## Identification of a crystal with a prescribed minimum optical phonon frequency among crystals of space group I-4m2 that contain carbon

Among 10 crystals of space group I-4m2 that contain carbon, a crystal with a minimum optical phonon frequency of 77.92 cm⁻¹ within 4.00 cm⁻¹ is sought. The candidates are calculated one after another with PET-OMAD-S in UPET. Values of the bulk modulus are available from earlier calculations for all candidates and are collected in the table below.

| candidate | bulk modulus (GPa) |
|---|---|
| TaSi2C3 | 206.8 |
| VWC | 231.7 |
| Ge3Sn5C2 | 71.3 |
| Ge3Pb5C2 | 52.9 |
| Ge2Sn3C | 68.0 |
| Ti2Mo2CN | 185.7 |
| Ge4SnC | 78.7 |
| Nb2Ge2SnC | 71.8 |
| Si2Ge2SnC | 90.1 |
| Si5Ge3C2 | 112.0 |

In earlier results for crystals of space group I-4m2 that contain carbon, crystals with a higher bulk modulus were mostly found to have a higher minimum optical phonon frequency, and this was taken into account in choosing the next candidate.

The search is begun with Ti2Mo2CN, giving 133.37 cm⁻¹.

The value is too high, and Si5Ge3C2, having a lower bulk modulus of 112.0 GPa, is therefore examined. It gives 77.44 cm⁻¹.

This crystal is therefore the one that was sought, and the search was concluded after two runs.